**A target ionisation energy among films that contain germanium**

This search goes through 11 films that contain germanium to find one with an ionisation energy of 4.959 eV, within 0.200 eV. Candidates are calculated one by one with PBE0@PBE, using GPAW. The crystal structures were relaxed beforehand with a different method, PBEsol.

The table below lists the band gap for each candidate. These values come from earlier calculations.

| candidate | crystal structure | film | band gap (eV) |
|---|---|---|---|
| SiGe(110) | zinc blende | 5.9 Å, H-capped | 2.821 |
| SiGeO4(010) | Pc | 7.1 Å | 5.718 |
| Ge3TeSeS(11-20) | P3m1 | 5.9 Å | 1.591 |
| Si3Ge(001) | P2/m | 6.7 Å, H-capped | 2.395 |
| Si2Ge3Sn(010) | Imm2 | 6.1 Å, H-capped | 2.327 |
| GeO2(100) | P4_12_12 | 7.5 Å | 5.372 |
| ZnGeP2(110) | I-42d | 5.8 Å | 1.418 |
| Al4GeO8(001) | C2/m | 7.6 Å | 4.404 |
| Mg4Be2Ge3(111) | – | 11 Å, Be at the surface | 1.399 |
| ZrGeO4(001) | I4_1/a | 7.9 Å | 6.597 |
| Ge2SnPb3Te6(110) | – | 10 Å, Ge at the surface | 1.342 |

For films that contain germanium, earlier results give a useful rule: when the band gap is larger, the ionisation energy is mostly higher too. The choice below follows this rule. We start with Si3Ge(001), which gives 5.334 eV. Too high. Following the rule of thumb, we pick Si2Ge3Sn(010), with a smaller band gap of 2.327 eV. The result is 4.934 eV. This result is within the tolerance, so this is the crystal being sought.